Finding the pressure that gives Sc6InN7 (Immm) the lattice parameter c we want

To find the pressure at which the lattice parameter c of Sc6InN7 (Immm) comes to 21.96 Å (within 0.02 Å), I did a series of LDA calculations with VASP. Runs are possible at 0, 3, 6, 9 and 12 GPa and at no setting in between.

I started at 0 GPa, which gave 22.06 Å. With the current value too high, and given that pressure usually shortens the lattice parameters, the sensible next step was 3 GPa. It produced 21.96 Å. This lands close enough to the target of 21.96 Å, and the search ended after two runs.